Finding the strain along [0001] under uniaxial stress that gives ZnHgSeS (R3m) a chosen minimum direct gap

At which strain along [0001] under uniaxial stress does the minimum direct gap of ZnHgSeS (R3m) reach 0.724 eV, within 0.004 eV? We answer this with r2SCAN calculations in GPAW 26.7.0. The crystal structures used here come from an earlier relaxation with PBEsol. The setting must come from the list -1, 0, +1 and +2 %, as these are the only values at which a run is possible.

The search opens with a run at −1 %. It yields 0.749 eV. With the first run at the outermost setting and its value too high, all remaining settings lie on a single side. The calculation therefore continues with +1 %, which yields 0.697 eV.

From a linear estimate through the last two points, the target lies at about 0.0 %. At 0 %, the closest available setting, the calculation gives 0.726 eV. This meets the target 0.724 eV within the tolerance and ends the search after three runs.